At which isotropic strain does the energy above the undeformed crystal of BaTiO3 (cubic perovskite) come to 44 meV/atom, within 3 meV/atom? We answered this with LDA calculations in the unnamed code. Only -3, -2.4, -1.8, -1.2 and −0.6 % are available as settings for the runs.

A first calculation at −3 % yields 67 meV/atom. It is known that the energy rises as the crystal is deformed further. The result so far was too high, so the next setting was −2.4 %. This gave 42 meV/atom. The search stops here, since the result matches 44 meV/atom within the tolerance.